The aim is to find, among 10 films with (0001) faces that contain silicon, one whose work function comes to 4.271 eV, within 0.020 eV. I ran PBE in GPAW for one candidate at a time.

From earlier calculations I already have the mean nearest-neighbour distance of every candidate. They are listed here:

| candidate | crystal structure | film | mean nearest-neighbour distance (Å) |
|---|---|---|---|
| TaWSi4(0001) | – | 9 Å, W at the surface | 2.55 |
| TaNb2Si6(0001) | – | 13 Å, Ta at the surface | 2.60 |
| AlCo2Si2(0001) | P-3m1 | 13.9 Å | 2.32 |
| HfNb2Si6(0001) | – | 13 Å, Hf at the surface | 2.61 |
| NbSi2(0001) | P6_422 | 8.8 Å | 2.58 |
| Nb2MoSi6(0001) | – | 13 Å, Mo at the surface | 2.55 |
| WSi2(0001) | P6_222 | 8.9 Å | 2.50 |
| MoSi2(0001) | P6_222 | 8.8 Å | 2.50 |
| TaSiGe(0001) | P3_212 | 6.7 Å | 2.63 |
| VSi2(0001) | P6_422 | 4.2 Å | 2.45 |

In my earlier results for films with (0001) faces that contain silicon, those with a larger mean nearest-neighbour distance mostly have a smaller work function. I used this to guide the choice, but only within films with (0001) faces that contain silicon.

1. I calculated AlCo2Si2(0001) first. The result was 4.957 eV.
2. Since the result was too high, the next candidate needed a larger mean nearest-neighbour distance. I chose WSi2(0001), with 2.50 Å, and got 4.271 eV.

This crystal is the one I was looking for, so the search ends here.